Here we have 13 films with (100) faces, and we want the one whose electron affinity is 2.1 eV, within 0.1 eV. We'll compute electron affinity candidate by candidate with RPBE in GPAW 26.7.0. The atomic positions and cells were relaxed with PBEsol first. For each candidate, the band gap is already known from earlier calculations, as shown in the table.

```
candidate        crystal structure                     film  band gap (eV)
In2SeS(100)                 Pmn2_1                    8.1 Å           1.04
Sn2SeS(100)                 Pmn2_1                    6.2 Å           0.65
Al5As2P3(100)                 Imm2                    7.9 Å           1.35
Al3InO6(100)                     –  12 Å, In at the surface           3.23
HfO2(100)                 P4_2/nmc                    7.1 Å           3.79
Al3BiAs2(100)                I-4m2                    8.3 Å           0.45
Li2GeO3(100)                Cmc2_1                    9.6 Å           3.91
GaIn2P3(100)                 I-4m2                    8.1 Å           1.27
Cd4HgTe5(100)                  I-4                   15.4 Å           0.84
AgIO4(100)                   I-42m                    5.2 Å           1.15
Zn6TeSe3S2(100)                 C2                   11.9 Å           1.85
Si2Sn(100)                I4_1/amd          4.1 Å, H-capped           1.41
ZrO2(100)                 P4_2/nmc                    9.0 Å           2.92
```

Looking at earlier results for films with (100) faces, we see that a larger band gap usually comes with a smaller electron affinity. That tells us where to look. The first candidate is Sn2SeS(100), which gives 4.1 eV. Too high. Next is ZrO2(100), whose band gap is larger at 2.92 eV, and it gives 2.2 eV. This crystal fits, and the search ends after two runs.